Calculations at the r2SCAN level in the unnamed code are used here to find, one by one, which of 14 crystals that contain zinc has a band gap of 4.32 eV, within 0.20 eV. For all candidates the mean atomic mass is known in advance, as the table shows.

| candidate | structure | mean atomic mass (u) |
|---|---|---|
| ZnF2 | anatase | 34.5 |
| Cu2ZnSnS4 | I-4 | 54.9 |
| ZnCu | P4/mmm | 64.5 |
| Cs4Zn | Pm-3m | 119.4 |
| ZnF2 | Pbcn | 34.5 |
| RbZnBr3 | cubic perovskite | 78.1 |
| ZnGaAs2 | I-42d | 71.2 |
| ZnO | NiAs type | 40.7 |
| ZnO | P6_3mc | 40.7 |
| Zn4Se3S | P-43m | 66.3 |
| KZnCl3 | cubic perovskite | 42.2 |
| ZnS | NiAs type | 48.7 |
| ZnSnN2 | Pna2_1 | 53.0 |
| BaZnPF | P4/nmm | 63.2 |

For crystals that contain zinc, earlier results indicate that band gap mostly falls where mean atomic mass is higher. The search uses this to pick candidates. For the first candidate, Zn4Se3S, the band gap comes out at 2.02 eV. Since the result is too low, ZnF2 (anatase) is chosen next for its lower mean atomic mass of 34.5 u, and it gives 4.36 eV. This crystal is the one that was looked for, and the search ends here.